# Choice of strain along [1-100] under uniaxial stress to reach a specified volume per atom for Cu4BrCl3 (P3m1)

The aim is to find the strain along [1-100] under uniaxial stress at which the volume per atom of Cu4BrCl3 (P3m1) reaches 20.048 Å³, to within 0.007 Å³. This is answered with PET-MAD-S 1.6 calculations in UPET. Calculations can be run only at the following settings: -1.2, 0, +1.2 and +2.4 %.

Starting at 0 % yields 19.962 Å³.

The value so far is too low. Since stretching a crystal usually gives it more volume, the next setting lies on the side this indicates, and +2.4 % gives 20.044 Å³.

With this the target of 20.048 Å³ is met to within tolerance, and no further runs are needed.